Choosing the number of layers to tune the energy above the bulk of MoSeS (P6_3mc)

We searched for the number of layers that brings the energy above the bulk of MoSeS (P6_3mc) to 0.63 J/m² within 0.01 J/m², using PBE+D3(BJ) in VASP. We can run at 1, 2, 3 and 4 layers and at no other setting.

Starting at 2 layers, we obtain 0.61 J/m². That is too low, and one run does not show which way to go, so a second run follows at 1 layer. It gives 0.56 J/m². The last step went the wrong way, so the next run is at 3 layers, on the other side. It gives 0.63 J/m². That is within tolerance, so no further run is needed. The search took three runs.